### Screening crystals of four elements by effective electron mass

Goal: an effective electron mass of 0.20 mₑ, within 0.03 mₑ, among 9 crystals of four elements. Candidates are calculated singly with mBJ in VASP. All calculations start from structures that had been relaxed with PBE.

Table: minimum direct gap for each candidate, taken from earlier calculations.

```
candidate            minimum direct gap (eV)
Sr3Ti2SnO9 (P-3m1)                      3.50
KLiNb2O6 (R3)                           3.42
Al2Ag2TeSe3 (C2)                        2.06
SiGeSn2O8 (C2/m)                        2.69
Li4PbSe2I2 (P4/mmm)                     1.45
HfSi2GeO8 (I-4m2)                       2.77
Cs3KAg2Bi2 (Pm)                         1.44
Mg2Zn4Se5S (P3m1)                       2.90
ZnBeCd2Se4 (Pm)                         2.18
```

The choice of candidate rests on a trend from earlier results for crystals of four elements. Those with a larger minimum direct gap mostly show a larger effective electron mass. The first candidate is Mg2Zn4Se5S, with an effective electron mass of 0.24 mₑ. The value exceeds the target. A crystal with a smaller minimum direct gap is next, HfSi2GeO8 with 2.77 eV, and it gives 0.46 mₑ. Against the rule of thumb, HfSi2GeO8 moved the value away from the target. The minimum direct gap alone does not decide the outcome. Being above the target, this points to a smaller minimum direct gap, so we try ZnBeCd2Se4 at 2.18 eV. It yields 0.20 mₑ. The match is within the tolerance, so the search over crystals is complete.